We searched 14 films that contain selenium for one with an electron affinity of 3.66 eV, within 0.06 eV. Each candidate was calculated in turn with PBEsol+D3(BJ) in GPAW. Before these calculations, the structures were relaxed with PBE. Earlier calculations give the band gap of every candidate. These values are listed below.

| candidate | crystal structure | film | band gap (eV) |
|---|---|---|---|
| ZnCdSeS(11-20) | P3m1 | 6.2 Å | 1.98 |
| BiSeCl(010) | Pnma | 6.2 Å | 1.47 |
| Cd3Te2Se(10-10) | – | 12 Å, Se at the surface | 1.02 |
| GaAgSe2(110) | I-42d | 6.4 Å | 1.57 |
| MgZnSeS(11-20) | P3m1 | 6.1 Å | 2.63 |
| Cd5Te3Se2(110) | – | 12 Å, Se at the surface | 0.99 |
| Zn2SeS(11-20) | P3m1 | 9.9 Å | 2.05 |
| Hg3TeSe2(110) | – | 7 Å, Se at the surface | 0.51 |
| ZnSe(110) | zinc blende | 10.1 Å | 1.69 |
| Cd2HgTe2Se(010) | Imm2 | 9.2 Å | 0.93 |
| ZnHg2SeS2(11-20) | P3m1 | 8.3 Å | 0.99 |
| Cd2SeS(11-20) | P3m1 | 8.6 Å | 1.61 |
| BaSeS(010) | Cc | 9.8 Å | 1.23 |
| SnSe2(001) | Fd-3m | 11.1 Å | 0.21 |

We guided the choice by a trend seen in earlier results for films that contain selenium. Those with a larger band gap mostly show a smaller electron affinity.

The first candidate is Cd2SeS(11-20). Its electron affinity is 4.40 eV.

The value is too high. The next candidate, MgZnSeS(11-20), has a larger band gap of 2.63 eV and gives 3.49 eV.

The value is too low. The next candidate, Zn2SeS(11-20), has a smaller band gap of 2.05 eV and gives 3.91 eV.

The search ends here with no result. The band gap sought lies between 2.05 eV and 2.63 eV, as follows from the computed values and the search rule. None of the uncomputed candidates falls in this window. The closest result remains that of MgZnSeS(11-20), at 3.49 eV, against a target of 3.66 eV.